At which strain along [100] under uniaxial stress does the uniaxial stress of Al5As3P2 (I-4m2) come to -2.0 GPa, within 0.2 GPa? We find out with GFN1-xTB in tblite. Only a fixed set of settings is available: -2, -1, +1 and +2 %.

At +2 % the calculation gives 1.7 GPa. Our current result is too high. Because more stretching needs more tensile stress, we choose -1 % next. That run gives -0.9 GPa.

The last two runs give a linear estimate of about -2.3 %. We choose -2 %, the closest setting, and find -1.9 GPa. This lies within the tolerance of the target, so the search ends.

Here are all the runs in order.

| strain (%) | uniaxial stress (GPa) |
|---|---|
| 2 | 1.7 |
| -1 | -0.9 |
| -2 | -1.9 |